The search here runs through 12 films that contain palladium, looking for a maximum atomic spin moment of 3.0 μB within 0.1 μB. Each candidate is calculated in turn with PBEsol, using VASP. Earlier calculations already give the density of states near the Fermi level of each candidate, as the table shows.

<table>
<tr><th>candidate</th><th>crystal structure</th><th>film</th><th>DOS within 0.2 eV of the Fermi level (states/eV per atom)</th></tr>
<tr><td>Mn2CrFePd2Si2(110)</td><td>–</td><td>8 Å, Cr at the surface</td><td>0.5</td></tr>
<tr><td>Ni3Pd(110)</td><td>Pmmm</td><td>6.2 Å</td><td>1.8</td></tr>
<tr><td>Co2PdPt(001)</td><td>–</td><td>9 Å, Pd at the surface</td><td>1.3</td></tr>
<tr><td>Co2Pd3(111)</td><td>–</td><td>11 Å, Co at the surface</td><td>1.3</td></tr>
<tr><td>Mn4Fe9Pd2(001)</td><td>–</td><td>13 Å, Pd at the surface</td><td>1.2</td></tr>
<tr><td>FePd(10-10)</td><td>R-3m</td><td>4.6 Å</td><td>0.8</td></tr>
<tr><td>CoPd(10-10)</td><td>–</td><td>9 Å, Co at the surface</td><td>1.6</td></tr>
<tr><td>Ni4Pd(10-11)</td><td>R-3m</td><td>4.4 Å</td><td>1.8</td></tr>
<tr><td>Co4NiPd2(100)</td><td>–</td><td>10 Å, Ni at the surface</td><td>1.2</td></tr>
<tr><td>Co2Pd7(311)</td><td>–</td><td>10 Å, Co at the surface</td><td>1.5</td></tr>
<tr><td>Co4Pd2Ir(100)</td><td>–</td><td>10 Å, Ir at the surface</td><td>1.1</td></tr>
<tr><td>FeNiPd(010)</td><td>Imm2</td><td>7.0 Å</td><td>1.2</td></tr>
</table>

For films that contain palladium, earlier calculations suggest that the maximum atomic spin moment is mostly smaller when the density of states near the Fermi level is higher. The choice of candidates follows that trend.

1. To begin, Ni4Pd(10-11) is calculated. Its maximum atomic spin moment is 0.8 μB.
2. Below the target, then. Next in line is FePd(10-10), chosen for its lower density of states near the Fermi level of 0.8 states/eV per atom, and it gives 3.0 μB.

That matches the target of 3.0 μB, so this crystal is the one sought.